## Selecting among crystals of space group R3m by density

The aim here is to find which of 12 crystals of space group R3m has a density of 3.290 g/cm³ within 0.100 g/cm³, calculating the density with PET-MAD-S 1.6+D3(BJ) in UPET for one candidate at a time.

The candidates are listed below together with their mean atomic mass, known in advance.

```
candidate  mean atomic mass (u)
GePbAsP                      96
Al3GaAs3P                    51
KNbS3                        46
SiC                          20
Al2O3                        20
ZnGeN2                       42
KLaBr2Cl2                    68
Bi3SbS6                      94
ScBiTe3                     127
Al2SbAs                      63
YInN2                        58
ZnS                          49
```

The choice of candidates was guided by a trend seen earlier for crystals of space group R3m: where the mean atomic mass is higher, the density is mostly higher as well.

1. ZnS is taken first, and its density comes to 4.193 g/cm³.
2. To bring the value down, the search moves to a lower mean atomic mass and takes SiC (20 u), which gives 3.251 g/cm³.

This crystal meets the target within the tolerance and ends the search.